At what biaxial strain in the (100) plane does BaTiO3 (P4mm) reach a strain normal to the plane of 1.076 %, within 0.100 %? I worked it out with PBEsol calculations in VASP 6.6.1. Runs are only possible at -1.5, -0.75, +0.75 and +1.5 %, so I'll stick to those.

My first run was at -0.75 %, which gives 0.510 %.

So far the value is too low. We know that a crystal that is stretched in a plane usually gets thinner across it, so the next setting I tried was -1.5 %. It gave 1.037 %.

Since this is within the tolerance, I ended the search here.